Using PBEsol in GPAW 26.7.0, we determine at which strain along [001] under uniaxial stress the mean nearest-neighbour distance of Mg3ZnO4 (P4/mmm) comes to 2.0906 Å, within 0.0060 Å. The data set covers the settings -4.5, -3, -1.5 and 0 % and no others.

Run one is made at 0 %. It gives 2.1046 Å. Because stretching a crystal usually moves its atoms apart, a result that is too high tells us which side to search on. The next run uses -3 % and gives 2.0439 Å. The results at -3 % and 0 % bracket the target. A run at -1.5 %, in between, gives 2.0755 Å. No available setting meets the target. Of the neighbouring settings -1.5 % and 0 %, whose results bracket 2.0906 Å, neither is close enough, and 0 % comes nearest with 2.1046 Å. Linear interpolation between them puts the target at about -0.7 %.

For reference, the runs described in this section are listed below in the order they were performed.

```
strain (%)  mean nearest-neighbour distance (Å)
0                                        2.1046
-3                                       2.0439
-1.5                                     2.0755
```